The search looks among 13 crystals of space group P-3m1 for one with a volume per atom of 17.3 Å³, within 0.9 Å³. Each candidate is calculated in turn with PBE in the unnamed code. The table lists the candidates with their known mean atomic mass.

| candidate | mean atomic mass (u) |
|---|---|
| YSc2Pt2 | 114 |
| Ge2SnSe3 | 83 |
| Cd | 112 |
| Ag3B4 | 52 |
| Cs2Cl3 | 74 |
| Pd3S2 | 77 |
| AlH2 | 10 |
| Cu5Mo | 69 |
| Ti2TeO | 60 |
| Zr2HfSi2 | 83 |
| Y | 89 |
| Mg7Se | 31 |
| Zn2O5 | 30 |

In crystals of space group P-3m1, the mean atomic mass and the volume per atom mostly rise together, as earlier results show. Those with a higher mean atomic mass thus tend to have a larger volume per atom. This guided the search.

First, Y is tried. It gives a volume per atom of 33.2 Å³.

This is too high. A crystal with a lower mean atomic mass is next. This is AlH2, with a mean atomic mass of 10 u. It gives 8.3 Å³.

The last two results define a straight line. It reaches the target near a mean atomic mass of 39 u. Mg7Se, with 31 u, is closest. It yields 24.2 Å³.

A straight line through the last two results puts the target at a mean atomic mass of about 22 u. Of the remaining candidates, Zn2O5 comes nearest, with 30 u. It gives 10.9 Å³.

Of the values computed in four runs, the one for Zn2O5 (10.9 Å³) came closest. By those results and the search rule, the wanted crystal should have a mean atomic mass between 30 u and 31 u. No untried candidate falls there, so the search ends without a result.